We seek the pressure at which Ge2BiSbTe5 (R3m) attains a lattice parameter c of 52.6115 Å to within 0.1000 Å, determining it through rev-vdW-DF2 calculations in Quantum ESPRESSO. Only the settings 0, 1.5, 3 and 6 GPa are accessible to the calculations, which restricts the comparison to these points.

A calculation at 0 GPa provides the starting value of 53.6194 Å.

The result so far was too high, and since pressure usually shortens the lattice parameters, the next run used 1.5 GPa, which gave 52.6088 Å.

The result is therefore close enough to the target, and the search concluded after two runs.